Among 11 crystals of space group F-43m, one with a band gap of 1.2 eV is wanted. Results within 0.2 eV count as a match. The band gap comes from PBEsol calculations in ABINIT 10.8.3, done for one candidate after another. The structures used here come from an earlier relaxation with PBE. The mean atomic mass is already known for every candidate. It is listed in the table below.

```json
[
  {"candidate": "HgCdTe2", "mean atomic mass (u)": 142},
  {"candidate": "Zn2SeS", "mean atomic mass (u)": 60},
  {"candidate": "AlMo4Se8", "mean atomic mass (u)": 80},
  {"candidate": "Ga8Sb7As", "mean atomic mass (u)": 93},
  {"candidate": "TlIO4", "mean atomic mass (u)": 66},
  {"candidate": "TlClO4", "mean atomic mass (u)": 51},
  {"candidate": "Ga8AsP7", "mean atomic mass (u)": 53},
  {"candidate": "SnSiO4", "mean atomic mass (u)": 35},
  {"candidate": "GaCo4AuS8", "mean atomic mass (u)": 54},
  {"candidate": "TlO4F", "mean atomic mass (u)": 48},
  {"candidate": "TiSiO4", "mean atomic mass (u)": 23}
]
```

We use a trend to guide the search. For crystals of space group F-43m, earlier results link a higher mean atomic mass to a smaller band gap in most cases.

The search begins with TlClO4. Its band gap is 4.5 eV.

The value lies above the target. A crystal with a higher mean atomic mass is therefore next. This is Ga8Sb7As, at 93 u. The result is 0.0 eV.

I drew a straight line through the last two results. It meets the target at a mean atomic mass of roughly 82 u. AlMo4Se8 is nearest to this, with 80 u, and gives 0.0 eV.

The last result is below the target. So I looked for a lower mean atomic mass. Zn2SeS has a mean atomic mass of 60 u and gives 1.3 eV.

The result lies within the tolerance. This crystal is the answer, found after four runs.